Among 11 crystals of two elements, one with a band gap of 6.89 eV, within 0.20 eV, is sought. Calculations use QSGW in VASP 6.6.1, for one candidate at a time. These calculations start from structures relaxed beforehand with r2SCAN+rVV10.

For all candidates, the mean atomic mass is known in advance. It is given below.

| candidate | structure | mean atomic mass (u) |
|---|---|---|
| PbS2 | P6_3mc | 90.4 |
| SnC | P6_3/mmc | 65.4 |
| GeS | Pnma | 52.3 |
| PtS2 | P6_3mc | 86.4 |
| TiS2 | P6_3mc | 37.3 |
| BN | P6_3/mmc | 12.4 |
| ZrS2 | P6_3mc | 51.8 |
| CoCl2 | R-3m | 43.3 |
| BN | zinc blende | 12.4 |
| GeSe | Pnma | 75.8 |
| BN | NiAs type | 12.4 |

The choice follows a trend seen in earlier results for crystals of two elements. Those with a higher mean atomic mass mostly have a smaller band gap.

1. For PbS2, the first candidate, the band gap is 0.88 eV.
2. Too low. The next candidate should have a lower mean atomic mass. TiS2, at 37.3 u, gives 0.92 eV.
3. The result is too low. We turn to a lower mean atomic mass and choose BN (P6_3/mmc) (12.4 u). It yields 6.89 eV.

This is the crystal that was looked for. The search took three runs.